The search ran over 13 crystals that contain aluminium, looking for a density of 5.222 g/cm³ within 0.200 g/cm³. Candidates were calculated one after another with SevenNet-l3i5 in SevenNet 0.13.0.

We already had the mean atomic mass for each candidate, as the table below shows.

```
candidate      structure  mean atomic mass (u)
Al2CdSe4          spinel                  68.9
AlTlH4            I4/mcm                  39.2
Al2GaInSb2AsP         Cm                  73.5
KAlSiO4             P6_3                  22.6
AlIn2As3            Imm2                  80.2
AlGaCdTe4            I-4                 102.8
Sc2AlN3               R3                  26.5
AlBP2               P3m1                  24.9
Al6CoNi3Ru2         Cmmm                  49.9
TiAl3Ni3W            R3m                  61.1
MgZrAlRu           F-43m                  60.9
ScAl2GaN4           P4mm                  28.1
SrTiAl2O6         P4/mmm                  28.5
```

Earlier work on crystals that contain aluminium had shown that a higher mean atomic mass mostly meant a higher density, so we chose accordingly.

We started with SrTiAl2O6, which gave 4.740 g/cm³. With the result below the target, we chose AlTlH4, which had a higher mean atomic mass at 39.2 u, and got 5.135 g/cm³. That matched 5.222 g/cm³, which made this the crystal we had been after.